### Ga2AsP (P-4m2): volume per atom as a function of biaxial strain in the (001) plane

This entry seeks the biaxial strain in the (001) plane at which Ga2AsP (P-4m2) has a volume per atom of 20.7 Å³. A deviation of 0.1 Å³ is accepted. The runs use r2SCAN+D3(BJ) in GPAW 26.7.0. Runs are available only at the following settings: -4.5, -3, -1.5 and 0 %.

The first run, at 0 %, gives 21.4 Å³.

The value so far is too high. It is known that stretching a crystal usually gives it more volume. The next setting is chosen on the side this points to. That setting is -1.5 %. It gives 21.0 Å³.

A linear estimate from the last two runs puts the target near -2.6 %. The run is made at -3 %, the closest setting. The result is 20.7 Å³.

This is close enough to the target. No further runs are needed.